Density of GaInSbP (Pm) as a function of biaxial strain in the (001) plane

We want the biaxial strain in the (001) plane that brings the density of GaInSbP (Pm) to 4.92 g/cm³. A deviation of up to 0.01 g/cm³ is accepted. The runs use PBE, in VASP. The available settings are -1.5, -0.75, 0, +0.75 and +1.5 %. No others can be run.

To begin, we take −0.75 %. This yields 5.02 g/cm³. The current value is too high. It is known that stretching a crystal usually lowers its density. This points towards +0.75 %, which gives 4.92 g/cm³. The result of 4.92 g/cm³ at +0.75 % is within tolerance. That took two runs in all.